At which biaxial strain in the (0001) plane does the mean nearest-neighbour distance of ScCl3 (R-3) come to 2.5179 Å, within 0.0010 Å? This was determined from PET-OMat-S+D3(BJ) calculations performed in UPET. Runs are available at 0, +1.5, +3 and +4.5 % and at no other settings.

An initial calculation at +3 % returned 2.5090 Å. The next setting, +4.5 %, was selected on physical grounds: the value so far was too low, and stretching a crystal usually moves its atoms apart. This run gave 2.5180 Å. The result is within the tolerance, and no further runs were needed. In total the search took two runs.